Calculations with AM05, run in VASP 6.6.1, are used to find the share of Pb replaced by Sn that brings the density of PbSe (rock salt) to 6.697 g/cm³, allowing 0.100 g/cm³ either way. Only certain settings are open to the calculations here, namely 0, 25, 50, 75 and 100 %.

A first calculation at 0 % comes out at 8.263 g/cm³. The search began at an extreme setting, and the result came out too high. That leaves settings on one side only. Trying 25 % next gives 7.774 g/cm³. The linear estimate from the two latest runs is about 80 %. Running at 75 %, the nearest possible setting, gives 6.756 g/cm³. That lies within the tolerance, and no further runs are needed.